Question for this entry: at which thickness of a film with (110) faces does the band gap of BP (zinc blende) come to 0.228 eV (within 0.020 eV)? I answer it with WC runs in GPAW. I used structures relaxed beforehand with PBE. The settings open to me are 6.4, 8, 9.6 and 11.3 Å, and nothing else.

First setting tried: 9.6 Å. Result: 0.494 eV. That is too high, and one run does not tell me which way to go, so I made a second run at 6.4 Å. It gives 0.628 eV.

Wrong direction. Next is 11.3 Å, on the other side, which gives 0.238 eV. That matches 0.228 eV within tolerance. Done.